# Searching crystals of four elements for a wanted mean nearest-neighbour distance

The task: find, among 13 crystals of four elements, one with a mean nearest-neighbour distance of 1.903 Å, to within 0.030 Å. Each candidate is calculated separately with SCAN in GPAW. The table below gives the mean atomic mass of all candidates. These values are known beforehand.

```
candidate	structure	mean atomic mass (u)
CsScBr2Cl	P4/mmm	74.62
Be2SiGeP4	I-4	30.33
NiPd2PtGe4	Pm	94.64
KTiCuN2	P-4m2	35.70
CaZrIn3Sn3	P4mm	103.99
Cs2LiBiBr6	Fm-3m	96.12
NaZn2CuH6	Fm-3m	22.33
AlGa2BP4	P-42m	37.64
MgZrInIr	F-43m	105.64
NaLiNb2N4	P2/m	33.97
Al2Ga2SbAs3	P-4m2	67.49
Ba3SiGe2Sn3	R32	104.61
Al2Ga2AsP3	Amm2	45.16
```

We use a trend from earlier results. In crystals of four elements, the mean nearest-neighbour distance is mostly larger when the mean atomic mass is higher.

We start with Al2Ga2AsP3. The result is 2.381 Å. Too high. We move to a lower mean atomic mass and pick NaZn2CuH6, whose mean atomic mass is 22.33 u. This gives 1.919 Å. This crystal meets the target of 1.903 Å. The search ends after two runs.